### A target effective electron mass among crystals that contain cadmium

Which of 12 crystals that contain cadmium reaches an effective electron mass of 0.895 mₑ, within 0.030 mₑ? To answer this, the effective electron mass is computed with PBEsol in GPAW 26.7.0 for one candidate at a time.

The following table gives the band gap of the candidates, taken from calculations made earlier.

\begin{tabular}{lrr}
\hline
candidate & structure & band gap (eV) \\
\hline
Cd4Te2SeS & P-42m & 0.4 \\
AlCdNO & Pmc2\_1 & 0.8 \\
CsCdAs3O6 & R3 & 2.5 \\
Cd2Ag2AsPO8 & Amm2 & 0.4 \\
Mg2CdHgTe4 & Cm & 1.0 \\
V2Cd2O7 & Fd-3m & 1.4 \\
Zn2BeCd3S6 & P3m1 & 1.4 \\
Cd3Br4F2 & I4/mmm & 1.7 \\
Cd6TeSe2S3 & Cm & 0.4 \\
Mg2Zn2CdTe5 & Pm & 1.2 \\
BeCdSeS & Pmm2 & 1.5 \\
ZnCd2Br4F2 & P4/mmm & 1.3 \\
\hline
\end{tabular}

In earlier results for crystals that contain cadmium, crystals whose band gap is larger mostly have an effective electron mass that is larger, which serves as a guide for the selection.

For ZnCd2Br4F2, the first crystal calculated, the effective electron mass is 0.256 mₑ. This is too low, so the next candidate should have a larger band gap. The choice is CsCdAs3O6, whose band gap is 2.5 eV, and it gives 0.881 mₑ. This crystal is therefore the one the search was looking for, and the search ends after two runs.